The goal is the biaxial strain in the (001) plane that brings the Drude plasma energy of Ta (bcc) to 9.128 eV, within 0.010 eV. We calculate with PBE in Elk 10.4.9. All structures use geometries that PBEsol relaxed beforehand. A run is possible at -1.5, -0.75, 0, +0.75 and +1.5 %, and at no setting in between or beyond.

At 0 %, the first calculation yields 9.065 eV. Too low, but one run leaves the direction unknown. We therefore run at −1.5 %, which yields 9.164 eV. Drawing a straight line through the last two results, we expect the target at about −0.95 %. The run at −0.75 %, the nearest option, yields 9.125 eV. This value falls within the tolerance of the target, so the search ends here after three runs.

The table below lists every run described above, in the order we made them.

| strain (%) | Drude plasma energy (eV) |
|---|---|
| 0 | 9.065 |
| −1.5 | 9.164 |
| −0.75 | 9.125 |